Looking for the right minimum direct gap among crystals of three elements

Here we have 9 crystals of three elements, and we want the one whose minimum direct gap is 1.695 eV, within 0.100 eV. We'll compute minimum direct gap candidate by candidate with PBE in Quantum ESPRESSO.

For each candidate, the formation energy is already known from earlier calculations, as shown in the table.

```
candidate         formation energy (eV/atom)
Zn4SeS3 (Cm)                           −0.78
SnSiO4 (P-3m1)                         −1.82
Mg2Zn3S5 (R3m)                         −1.05
AlBiO4 (P6_3mc)                        −1.34
Ti2GeO6 (C2)                           −2.55
CsNaF2 (R-3m)                          −2.57
Sc7InN8 (R-3m)                         −1.63
Zn5Se3S2 (I-4m2)                       −0.74
SnSiO4 (I-4)                           −2.00
```

Earlier results for crystals of three elements show that those with a higher formation energy mostly have a smaller minimum direct gap. We can use that to guide the choice. We begin with Zn5Se3S2 and get a minimum direct gap of 1.408 eV. This is too low. A crystal with a lower formation energy is next. This is Zn4SeS3, with a formation energy of −0.78 eV/atom. It gives 1.659 eV. That's within the tolerance of the target, so we have found our crystal.